### The Debye temperature of crystals of space group P4/mmm: locating a target value

Exercise: which of 9 crystals of space group P4/mmm has a Debye temperature of 565.7 K, within 20.0 K? The Debye temperature is calculated with r2SCAN in VASP 6.6.1, one candidate at a time.

Earlier calculations give the mean nearest-neighbour distance of each candidate. They are listed below.

| candidate | mean nearest-neighbour distance (Å) |
|---|---|
| NbMoC2 | 2.2108 |
| K2PdCl4 | 2.5785 |
| SrCa2AsBr3 | 3.0080 |
| CaCdF4 | 2.3494 |
| TiNbN2 | 2.1620 |
| SrMgO2 | 2.4018 |
| CdPd | 2.8332 |
| K2PtCl4 | 2.5768 |
| K2NiCl4 | 2.4840 |

To choose, we look at earlier results for crystals of space group P4/mmm. There, a lower Debye temperature mostly goes with a larger mean nearest-neighbour distance.

We start with K2NiCl4. The result is 222.8 K. We are too low. A crystal with a smaller mean nearest-neighbour distance should help. TiNbN2 has 2.1620 Å and gives 747.5 K. A straight line through the last two results puts the target at a mean nearest-neighbour distance of about 2.2736 Å. Of the crystals left, NbMoC2 comes nearest, with 2.2108 Å. It gives 732.1 K. Too high. We move to a larger mean nearest-neighbour distance and choose SrMgO2 (2.4018 Å). This gives 579.0 K. With 579.0 K, SrMgO2 meets the target. The search is over after four runs.